The target is a band gap of 4.84 eV, within 0.20 eV, and the candidates are 11 crystals of four elements. Calculations with r2SCAN0 in VASP are run for one candidate after another. Before these calculations, the structures had been relaxed with a different method, PBEsol.

The candidates are listed below together with their mean atomic mass, which does not need to be calculated.

```
candidate    structure  mean atomic mass (u)
YScAlN3           P3m1                  33.8
Sc2GeTe2Se2         C2                  82.2
HfTi2Si3O12         P1                  30.6
Sc2GeTe2Se2         P1                  82.2
Li2NbSbO6         Amm2                  32.5
HfTiSn2O8         C2/m                  49.3
SrLa2TiO6          R32                  50.9
Li2NbVO6          Amm2                  25.4
Zn2HgTe2S         P3m1                 103.1
In3SbAsP          P3m1                  95.4
GaInSbAs            P2                  95.3
```

Earlier results for crystals of four elements show that those with a higher mean atomic mass mostly have a smaller band gap. The next candidate is chosen with this in mind. The search begins with YScAlN3, which gives 2.33 eV. Since the value is too low, a candidate with a lower mean atomic mass is chosen next. This is Li2NbVO6, whose mean atomic mass is 25.4 u, and its result is 4.87 eV. This crystal is the one that was looked for, so the search ends here.